At which biaxial strain in the (11-20) plane does the static permittivity of LiO (P6_3/mmc) reach 8.2, within 0.1? Calculations with r2SCAN in the unnamed code answer this. Only the settings -1, 0, +1 and +2 % are available for a run, and the search stays within them.

Starting at 0 %, we find 8.6.

The value is too high, but one run cannot tell us the direction. So we try -1 % and obtain 8.3.

This meets the target of 8.2 within the tolerance, after two runs in total.